**Looking through crystals that contain aluminium for a given band gap**

The question is which of 11 crystals that contain aluminium has a band gap of 0.66 eV, within 0.10 eV. I calculated the band gap for one candidate at a time, with PBE+D3 in CP2K 2026.2. The geometries come from an earlier relaxation with r2SCAN. That is not the method behind the values here.

For all candidates, the mean atomic mass is known beforehand:

| candidate | mean atomic mass (u) |
|---|---|
| InAlN2 (Cm) | 42.5 |
| AlB3P2N2 (Cm) | 18.7 |
| Al3Ga2InAs6 (P1) | 65.4 |
| AlGa2InSb3As (Cm) | 90.2 |
| Al2InSb3 (P3m1) | 89.0 |
| MgZnAl4O8 (Cm) | 23.3 |
| NaAlSi2O6 (C2/c) | 20.2 |
| AlGa2InAs4 (Cm) | 72.6 |
| AlGa2In3As6 (P1) | 80.0 |
| AlGaInAs3 (Cc) | 72.7 |
| AlSb (wurtzite) | 74.4 |

Earlier results tell us something about crystals that contain aluminium. When the mean atomic mass is higher, the band gap is mostly smaller. I relied on that.

The first candidate is Al3Ga2InAs6. Its band gap comes out as 0.98 eV. The value is too high. Next came AlGaInAs3, with a higher mean atomic mass of 72.7 u. That gives 0.60 eV. So this is the crystal that meets 0.66 eV.